# Which of the sheets that contain sulfur has the wanted electron affinity?

The task is to find, among 12 sheets that contain sulfur, a crystal whose electron affinity is 4.882 eV. A deviation of 0.100 eV is allowed. The calculations use r2SCAN in GPAW 26.7.0, one crystal after another. All structures were first relaxed. This was done with PBEsol.

The table lists the band gap for each candidate. These values come from earlier calculations.

| candidate | band gap (eV) |
|---|---|
| TiSnS4 | 0.241 |
| GeS | 1.540 |
| SnS | 1.636 |
| WMo2S6 | 1.836 |
| ZrHf2S6 | 1.467 |
| Hf2TeSeS2 | 0.501 |
| HfTiSe2S2 | 0.192 |
| Hf2PtSnS8 | 1.246 |
| MoS2 | 1.910 |
| CdBi2S4 | 1.478 |
| Ti2SeS3 | 0.658 |
| Mo3Se2S4 | 1.825 |

Among sheets that contain sulfur, a larger band gap mostly goes with a smaller electron affinity. This is known from earlier results, and it guides our choice.

The first candidate is Mo3Se2S4. Its electron affinity comes out as 4.064 eV. We are too low. A crystal with a smaller band gap should help. ZrHf2S6 has 1.467 eV and gives 5.185 eV. Fit a straight line to the last two results. The target then lies at a band gap of roughly 1.564 eV. So we take GeS, whose band gap is 1.540 eV. It gives 3.150 eV. This is too low. So we pick a crystal with a smaller band gap: CdBi2S4, with 1.478 eV. It gives 4.931 eV. This matches the target of 4.882 eV, so this crystal is the answer.